My aim is a crystal among 15 crystals that contain caesium with a band gap of 1.85 eV, give or take 0.10 eV. I run PBEsol calculations in GPAW for one candidate after another. The table below gives the formation energy of each candidate, as known from earlier calculations.

\begin{tabular}{lrr}
\hline
candidate & structure & formation energy (eV/atom) \\
\hline
CsBaNa4 & P-6m2 & 0.017 \\
Cs2ZrI6 & Fm-3m & -1.493 \\
Cs2Pb2Br3Cl3 & Fmmm & -1.483 \\
Cs2CdPbBr6 & Fm-3m & -1.404 \\
Cs2AlInBr2Cl4 & I4/mmm & -1.599 \\
CsKSnCl6 & P4/nmm & -1.576 \\
CsHgBr3 & cubic perovskite & -1.171 \\
CsKScAgCl6 & P4/nmm & -1.826 \\
CsTlGe2Cl6 & P4/mmm & -1.159 \\
CsSnAs & P6\_3mc & -0.389 \\
CsRbO2 & Pmmn & -1.075 \\
Cs2SnI4Br2 & Imm2 & -1.236 \\
Cs2Pb2Br5Cl & I4/mmm & -1.436 \\
Cs2NaInF6 & Fm-3m & -2.757 \\
CsPbF3 & cubic perovskite & -2.479 \\
\hline
\end{tabular}

Earlier results for crystals that contain caesium indicate that the band gap tends to be smaller when the formation energy is higher, so I chose candidates with this in mind. First I calculated Cs2NaInF6, and the band gap is 5.56 eV. Since the result is too high, I moved to CsRbO2, whose formation energy is higher at -1.075 eV/atom. The result is 1.82 eV. With this result, I have found the crystal I was looking for, after two runs.